Goal: among 13 crystals that contain indium, find one with a mean nearest-neighbour distance of 1.83 Å (tolerance 0.03 Å). Each candidate is calculated separately in CP2K 2026.2 at the LDA level.

Already available for all candidates is the mean atomic mass:

| candidate | mean atomic mass (u) |
|---|---|
| GaIn2Sb2P (I-4m2) | 96 |
| Al2InN3 (I4/mmm) | 35 |
| KInSe2 (I4/mcm) | 78 |
| InB7PN7 (Imm2) | 20 |
| Ga2InSb2P (Imm2) | 88 |
| In2SbAs (P-4m2) | 107 |
| InAlN2 (Pmn2_1) | 42 |
| GaInAs2 (P3m1) | 84 |
| Al2GaInSb2As2 (Pm) | 79 |
| Y2GaInO6 (P-6m2) | 46 |
| InBP2 (P-4m2) | 47 |
| In5Sb2As3 (C2) | 104 |
| Al2In2SbAsP2 (Pmm2) | 68 |

Earlier results for crystals that contain indium show that those with a higher mean atomic mass mostly have a larger mean nearest-neighbour distance. This guides the choice.

1. Starting with KInSe2, the mean nearest-neighbour distance comes out at 2.80 Å.
2. To bring the value down, Al2InN3 is chosen (mean atomic mass 35 u, lower). Result: 2.00 Å.
3. On a linear estimate, the required mean atomic mass is about 26 u. The nearest remaining crystal, InB7PN7 with 20 u, gives 1.57 Å.

Nothing found. The rule and the results so far put the wanted mean atomic mass between 20 u and 35 u. No candidate left untried lies in that window. Nearest was Al2InN3, at 2.00 Å.